### The pressure that gives NaLi2F3 (Immm) a chosen lattice parameter b

At which pressure does the lattice parameter b of NaLi2F3 (Immm) reach 4.2428 Å? A deviation of 0.0050 Å is allowed. The runs use PBEsol in the unnamed plane-wave code. The settings at which a calculation may be performed are restricted to 0, 1.5, 3, 4.5 and 6 GPa.

At 0 GPa, the first run yields 4.3549 Å. So far the result was too high. It is known that pressure usually shortens the lattice parameters. That pointed to 1.5 GPa as the next setting. The run gave 4.3168 Å. Draw a straight line through the last two results. It meets the target near 4.4 GPa. The closest setting is 4.5 GPa, which gives 4.2534 Å. The value moved toward the target. It did not reach it. A run at 6 GPa, further in the same direction, gives 4.2259 Å. The search ends without a match. 4.5 GPa and 6 GPa are neighbouring settings. Their results bracket 4.2428 Å. Both miss the tolerance. 4.5 GPa comes closest, with 4.2534 Å. Linear interpolation puts the target at about 5.1 GPa.